In this example we wanted to know at which share of Y replaced by Hf the density of YB2 (P6/mmm) reached 11.23 g/cm³, within 0.30 g/cm³. We answered this with rev-vdW-DF2 calculations in VASP. We could only run calculations at 0, 33.3, 66.7 and 100 %, so we limited the search to these settings.

We began with a run at 66.7 %, which gave 8.98 g/cm³. The result was too low. With only one point we could not know which way to go, so a second run at 0 % followed. It gave 5.11 g/cm³. The value moved in the wrong direction, so the next run was on the other side, at 100 %. It gave 11.23 g/cm³. Since this was close enough to the target of 11.23 g/cm³, no further runs were needed.

The runs described so far are gathered in the following table, in the order in which they were done.

| share replaced (%) | density (g/cm³) |
|---|---|
| 66.7 | 8.98 |
| 0 | 5.11 |
| 100 | 11.23 |